## A search among crystals of space group Pmn2_1 for a given volume per atom

The aim of this search is to find which of 12 crystals of space group Pmn2_1 has a volume per atom of 16.05 Å³, within 0.40 Å³. The volume per atom is calculated for one candidate at a time with PBEsol in VASP.

The search can draw on the mean atomic mass, which is known for each candidate and listed below.

<table>
<tr><th>candidate</th><th>mean atomic mass (u)</th></tr>
<tr><td>Ni4SiGe3</td><td>60.09</td></tr>
<tr><td>Li2MnAlO4</td><td>19.97</td></tr>
<tr><td>NiPtSi2</td><td>77.49</td></tr>
<tr><td>TiCoGe2</td><td>63.02</td></tr>
<tr><td>InPt2Sb</td><td>156.69</td></tr>
<tr><td>Ti2Ni2SiSn</td><td>59.99</td></tr>
<tr><td>FeBiBr</td><td>114.91</td></tr>
<tr><td>SiGe3</td><td>61.49</td></tr>
<tr><td>InPd2As</td><td>100.65</td></tr>
<tr><td>GaInSbP</td><td>84.32</td></tr>
<tr><td>Ni4SiGe</td><td>55.91</td></tr>
<tr><td>TiIrGe2</td><td>96.34</td></tr>
</table>

For crystals of space group Pmn2_1, a higher mean atomic mass has mostly been accompanied by a larger volume per atom in earlier results. This relation is used to direct the search.

The search started from NiPtSi2, for which the calculated volume per atom is 13.45 Å³. The result lies below the target. Accordingly, TiIrGe2 was selected, whose mean atomic mass of 96.34 u is higher. Its calculation yielded 15.83 Å³. The result matches the target of 16.05 Å³, so this is the crystal that was looked for.